The mean nearest-neighbour distance of 11 crystals that contain oxygen is calculated one by one with PBE in VASP 6.6.1 until one comes to 1.92 Å within 0.01 Å.

For every candidate the mean atomic mass is available beforehand:

```
candidate	structure	mean atomic mass (u)
HfV3S4O4	Cmmm	43.6
CuO	P4_2/mmc	39.8
AlCuO2	P4mm	30.6
Ce3SnO8	P4/mmm	55.6
Li3InO2	R-3m	27.9
ZrWSi2O8	Pm	38.3
LuScTa2O8	Cm	59.2
ScFeO3	R32	29.8
CrNiC2O6	R-3	23.1
LaAl2BiO6	P-3m1	49.8
TiGeO4	P2_1/c	30.7
```

The candidates are crystals that contain oxygen. Earlier results for crystals that contain oxygen indicate that a higher mean atomic mass mostly comes with a larger mean nearest-neighbour distance, and this guides which candidate is tried.

1. First candidate: Ce3SnO8, giving 2.32 Å.
2. Above target, so a lower mean atomic mass is needed. AlCuO2, at 30.6 u, gives 1.94 Å.
3. The last two results, joined by a straight line, point to a mean atomic mass of about 29.3 u. Of the remaining crystals, ScFeO3 (29.8 u) is nearest, with 2.03 Å.
4. ScFeO3 does not follow the rule of thumb, and the mean atomic mass evidently is not all that matters. The search goes on. The next candidate, CrNiC2O6, has a lower mean atomic mass of 23.1 u and gives 1.47 Å.
5. Linear estimate: a mean atomic mass of about 28.5 u. The nearest remaining candidate, Li3InO2 (27.9 u), gives 1.93 Å.

The value lies within the tolerance, so this crystal is the answer to the search.